### Adjusting the biaxial strain in the (010) plane until Y2HfTiO7 (Cm) has the required band gap

Which biaxial strain in the (010) plane puts the band gap of Y2HfTiO7 (Cm) at 4.246 eV, within 0.009 eV? Calculations with PBE in Quantum ESPRESSO 7.5 settle it. Runs are only available at -3, -2, -1 and 0 %.

The first run, at 0 %, gives 4.298 eV.

The value from the first run, at the edge of the available settings, is too high. That leaves one direction only, and -2 % gives 4.184 eV.

The last two runs, joined by a straight line, put the target near -0.9 %. The closest available, -1 %, gives 4.245 eV.

This is within the tolerance, and the search is done.